Sought is the pressure at which Ba3ZrSn2O9 (P4/mmm) has a mean nearest-neighbour distance of 2.2130 Å, within 0.0020 Å. Calculations with rigid-ion Morse in LAMMPS are used. Calculations can be carried out only at 0, 2, 4, 6 and 8 GPa.

Starting at 0 GPa, the result is 2.2382 Å.
It is known that pressure usually brings the atoms closer together. With the current value too high, 2 GPa was therefore chosen next, and 2.2290 Å was obtained.
A linear estimate from the last two runs puts the target near 5.5 GPa. At 6 GPa, the closest setting available, 2.2122 Å is obtained.
With this, 2.2130 Å is matched within the tolerance after three runs, and the search is closed.